The question addressed here is which of 10 films with (11-20) faces reaches an ionisation energy of 8.215 eV, with a tolerance of 0.050 eV. It is answered by calculating the ionisation energy with PBE+D3 in CP2K, candidate by candidate. The calculations start from structures that had already been relaxed at the PBEsol level.

For each candidate, the band gap is available from earlier work and appears in the table below.

```
candidate           crystal structure             film  band gap (eV)
AlInAsP(11-20)                   P3m1            8.1 Å           1.49
Ga2In3As2P3(11-20)                R3m            6.1 Å           0.50
CdHgTeSe(11-20)                   R3m            8.9 Å           1.03
Al2PN(11-20)                      R3m           10.3 Å           0.81
Ba2Ag2BiP(11-20)                P-6m2            9.4 Å           0.58
LaAlO3(11-20)                    R-3c            5.4 Å           3.78
LaAgO2(11-20)                    R-3m            3.8 Å           2.80
AlInCu2O4(11-20)                P-3m1            6.1 Å           0.41
SiGe2Sn(11-20)                    R3m  6.2 Å, H-capped           1.32
CsBrF6(11-20)                     R-3           11.9 Å           3.89
```

Previous results for films with (11-20) faces suggest that the ionisation energy is mostly higher when the band gap is larger, and the candidates are chosen accordingly.

The initial calculation, for CdHgTeSe(11-20), returns 5.173 eV. With the value too low, CsBrF6(11-20) is chosen next for its larger band gap of 3.89 eV. The calculation returns 8.237 eV. This lies within the tolerance around the target of 8.215 eV, so this crystal is the one sought. The search required two runs.